Calculations with G0W0@r2SCAN in VASP, carried out for one candidate at a time, are used to find which of 12 crystals that contain oxygen has a band gap of 5.366 eV within 0.100 eV. Before these calculations, the structures had been relaxed using HSE06.

The candidates and their previously known mean atomic mass are as follows.

```
candidate   structure  mean atomic mass (u)
Ca2ZrO4        I4/mmm                    34
GeO2            I-42d                    35
Ca2HfO4        I4/mmm                    46
Ti3Pb2O8         C2/m                    53
KNbO3            P4mm                    36
ZrO2         P4_2/nmc                    41
BaSrScBiO6         R3                    57
CdSnO3            R-3                    56
Ba2HfTiO6      P4/mmm                    60
Na2InH4IO4     P4/nmm                    30
SrZrAl2O6         R32                    33
SnO2         P4_2/nmc                    50
```

The choice of candidates rests on a trend seen in earlier results for crystals that contain oxygen, where a higher mean atomic mass mostly comes with a smaller band gap.

Ba2HfTiO6 is taken first and gives 3.480 eV. Since the result is too low, Ca2HfO4 is chosen next for its lower mean atomic mass (46 u). Its calculation yields 5.420 eV. The result matches the target of 5.366 eV within the tolerance, so this is the crystal that was looked for.